This search looks for a crystal with an ionisation energy of 7.29 eV, within 0.10 eV, among 14 films with (100) faces. Each candidate is calculated separately with PBE as implemented in ABINIT 10.8.3.

The band gap of each candidate is known from earlier calculations and is listed below.

<table>
<tr><th>candidate</th><th>crystal structure</th><th>film</th><th>band gap (eV)</th></tr>
<tr><td>BaHCl(100)</td><td>P4/nmm</td><td>4.4 Å</td><td>4.0</td></tr>
<tr><td>Pb5Te2Se3(100)</td><td>C2/m</td><td>6.5 Å</td><td>0.4</td></tr>
<tr><td>AlB2N3(100)</td><td>I-4m2</td><td>8.2 Å</td><td>1.5</td></tr>
<tr><td>TiSiO4(100)</td><td>Pmn2_1</td><td>8.5 Å</td><td>2.2</td></tr>
<tr><td>CsClO3(100)</td><td>Pmn2_1</td><td>6.6 Å</td><td>5.2</td></tr>
<tr><td>MgZnF4(100)</td><td>P-42_1m</td><td>4.7 Å</td><td>4.7</td></tr>
<tr><td>HfTiO4(100)</td><td>P2_1</td><td>14.8 Å</td><td>2.4</td></tr>
<tr><td>LiAgF2(100)</td><td>Pmn2_1</td><td>6.3 Å</td><td>1.8</td></tr>
<tr><td>Si3Sn(100)</td><td>Fmm2</td><td>8.1 Å, H-capped</td><td>1.2</td></tr>
<tr><td>Al3GaO6(100)</td><td>–</td><td>12 Å, Ga at the surface</td><td>3.5</td></tr>
<tr><td>In3SbP2(100)</td><td>Imm2</td><td>8.7 Å</td><td>1.0</td></tr>
<tr><td>CaSc2CO2(100)</td><td>I4/mmm</td><td>3.9 Å</td><td>0.5</td></tr>
<tr><td>KAlHF3(100)</td><td>–</td><td>7 Å, H at the surface</td><td>5.6</td></tr>
<tr><td>AlGa4P5(100)</td><td>Imm2</td><td>3.9 Å</td><td>2.0</td></tr>
</table>

Among films with (100) faces, a larger band gap has in earlier results mostly gone with a higher ionisation energy, and the choice is made accordingly.

The first candidate is Si3Sn(100), with a calculated ionisation energy of 4.75 eV. Since the value falls short of the target, the search moves to a larger band gap and takes BaHCl(100) (4.0 eV). Its result is 5.65 eV. This is below the target, so a crystal with a larger band gap is taken next: KAlHF3(100), with a band gap of 5.6 eV. It gives 7.19 eV. The result agrees with the target of 7.29 eV within the tolerance, and this crystal is therefore the one that was sought.